Crystals that contain tin: screening by mean nearest-neighbour distance

8 crystals that contain tin. Looking for a mean nearest-neighbour distance of 2.9968 Å (within 0.0300 Å). One calculation per candidate, PBEsol in VASP 6.6.1. Table of candidates with their known mean atomic mass:

| candidate | structure | mean atomic mass (u) |
|---|---|---|
| BaTi2SnO6 | P4/mmm | 45 |
| Ni4Si3Sn | Pmm2 | 55 |
| SnPb3Se4 | P4/mmm | 132 |
| HgSnS2 | P3m1 | 96 |
| HgSn2 | fluorite | 146 |
| Sn3SeS2 | Immm | 83 |
| Ti2SnBrN3 | P4/mmm | 48 |
| LiTbSn | half-Heusler | 95 |

We pick using a trend seen before in crystals that contain tin. Those with a higher mean atomic mass mostly have a larger mean nearest-neighbour distance. The trend is not assumed beyond crystals that contain tin.

First calculation, BaTi2SnO6: 2.1235 Å. Under target, so higher mean atomic mass next. Candidate SnPb3Se4, mean atomic mass 132 u. Result: 3.0139 Å. The crystal we looked for is found. The search ends.